Pressure as a route to a target mean nearest-neighbour distance in BaTiO3 (P4mm)

The aim is to find the pressure at which BaTiO3 (P4mm) has a mean nearest-neighbour distance of 2.089 Å, within 0.002 Å. Each run is a PET-OMAD-S calculation in UPET. Only 0, 2, 4 and 8 GPa are possible as settings for the runs.

At 4 GPa, the first value is 2.086 Å. This is below the target, and one run cannot tell which way to move. A second run at 2 GPa gives 2.083 Å.

The last step took the value further from the target. The next run is at 8 GPa, on the other side, and gives 2.094 Å. The target of 2.089 Å falls between two neighbouring settings, 4 GPa and 8 GPa. Neither result is close enough. The closer of the two is 4 GPa, which gives 2.086 Å. Drawing a straight line between the results, the target corresponds to about 5.5 GPa.